This search targets a minimum direct gap of 2.551 eV (within 0.080 eV) among 13 crystals that contain lead. I calculate candidates one by one with MS2 in GPAW 26.7.0. The geometries come from an earlier relaxation with PBEsol, not from the method used for the properties.

For guidance, the table below gives the known mean atomic mass of each candidate.

```
candidate         structure  mean atomic mass (u)
CsPbCl3    cubic perovskite                 89.29
BaZr2PbO6            P4/mmm                 62.30
Ga2PbO4                Ama2                 58.66
PbI2                 rutile                153.67
TiPbSO2                P4mm                 63.83
RbPbBr3    cubic perovskite                106.48
PbBr2                rutile                122.34
Pb3TeSeS               P3m1                143.37
PbZrO3               I4/mcm                 69.28
In2PbO4                Ama2                 71.55
TlPbBr3    cubic perovskite                130.26
Ba2TiPbO6             Fm-3m                 62.57
Al2PbO4                Ama2                 46.45
```

Among crystals that contain lead, a higher mean atomic mass has mostly gone with a smaller minimum direct gap in earlier results, and I rely on this to choose among the candidates.

For the first candidate, CsPbCl3, the calculation gives 2.047 eV. The result falls short of the target. I therefore choose In2PbO4, whose mean atomic mass is lower at 71.55 u, and obtain 2.555 eV. I therefore take this crystal as the one I was looking for, since its result meets the target within the tolerance. In total I made two runs.